Biaxial strain in the (100) plane needed for a given volume per atom in Co4NiCu5 (Cm)

Target: a volume per atom of 11.217 Å³ ± 0.020 Å³ for Co4NiCu5 (Cm). Setting varied: biaxial strain in the (100) plane. Method: PET-OMat-S, run in UPET. Runs are possible only at the following settings: -1.2, 0, +1.2 and +2.4 %.

The first run, at 0 %, gives 11.348 Å³. The result so far is too high. As stretching a crystal usually gives it more volume, the search moves to −1.2 %, which yields 11.204 Å³. This lies within the tolerance of the target, so no further run is needed. Total: two runs.